The aim was to find the biaxial strain in the (100) plane at which the density of ZrWSn2Se4S4 (C2/m) reached 5.17 g/cm³, within 0.01 g/cm³. Each run was a MACE-MPA-0 calculation in MACE. Runs were possible only at -0.75, 0, +0.75 and +1.5 %.

The first calculation was done at 0 % and gave 5.25 g/cm³. At this point the result was too high. It is known that stretching a crystal usually lowers its density, so the search moved to +1.5 %. This gave 5.15 g/cm³. The target was enclosed by the results at 0 % and +1.5 %, and +0.75 %, lying between them, came next. The value there was 5.20 g/cm³. The search closed with no setting inside the tolerance. The results for +0.75 % and +1.5 %, two neighbouring settings, lay on either side of 5.17 g/cm³. Of these, +1.5 % was closer, giving 5.15 g/cm³. A linear estimate put the target at roughly +1.20 %.